# Identification of a crystal with a specified mean nearest-neighbour distance among crystals of space group C2/m that contain silicon

From a set of 13 crystals of space group C2/m that contain silicon, a crystal with a mean nearest-neighbour distance of 2.3055 Å, within 0.0200 Å, is to be found by successive PET-OMat-S calculations with UPET. Known values of the mean atomic mass are given for all candidates in the following table.

```
candidate,mean atomic mass (u)
Lu2Si2O7,47.1
Zr2Si3Ge,56.6
Co4RuSi10,41.2
Y2AlSi2Sn,63.3
Na2CoSiO4,24.6
Si3Pb2,99.7
Zr2HfCo6Si6,58.9
Si3Sn2,64.3
CaHfNi4Si4,56.6
SiGe2Sn3N8,45.8
CoPtSi4,61.1
CoNi3Si8,38.3
CaZrMn4Si4,46.3
```

For crystals of space group C2/m that contain silicon, it is known from earlier results that the mean nearest-neighbour distance is mostly larger where the mean atomic mass is higher. This relation is applied when candidates are chosen.

1. The first candidate, Zr2Si3Ge, yields a mean nearest-neighbour distance of 2.5938 Å.
2. As the result is too high, CoNi3Si8 is calculated next, its mean atomic mass of 38.3 u being lower. It yields 2.3229 Å.

This crystal is therefore the one sought, and the search was ended after two runs.